### Maximum zone-centre phonon frequency without LO shift across crystals of space group I-4m2 and choice of a crystal with the wanted value

Here the question is which of 14 crystals of space group I-4m2 reaches a maximum zone-centre phonon frequency without LO shift of 816.1 cm⁻¹ within 20.0 cm⁻¹, answered by calculating one candidate at a time with PET-OMat-S in UPET. Earlier calculations provide the bulk modulus of each candidate, as given in the table below.

| candidate | bulk modulus (GPa) |
|---|---|
| CeFeCoP2 | 111.43 |
| Cd2HgTe2Se | 36.91 |
| Ga2InSb3 | 40.02 |
| Si2SnC3 | 173.99 |
| Al2GaAsN2 | 119.00 |
| TaAl2Ni | 145.08 |
| LaMnCrGe2 | 76.58 |
| ZrCoRuSi2 | 176.92 |
| Al2InAs2P | 64.43 |
| In2BP3 | 79.05 |
| Si2GeC3 | 191.91 |
| NiPtGe | 157.87 |
| TaAlGa2 | 133.04 |
| Si4PbC5 | 176.70 |

Among crystals of space group I-4m2, a higher bulk modulus has mostly gone with a higher maximum zone-centre phonon frequency without LO shift in earlier results, and the choice of candidates follows this trend.

For In2BP3, the first candidate, the result is 584.5 cm⁻¹.

Below target. Next is TaAlGa2, chosen for its higher bulk modulus (133.04 GPa), with the result 283.1 cm⁻¹.

Against the expectation from the bulk modulus, TaAlGa2 moves the result away from the target, showing that other factors matter as well. Since the value falls short, a candidate with a higher bulk modulus comes next. That is Si2GeC3 (191.91 GPa), which gives 820.8 cm⁻¹.

This matches 816.1 cm⁻¹ within the tolerance, and the search ends with this crystal.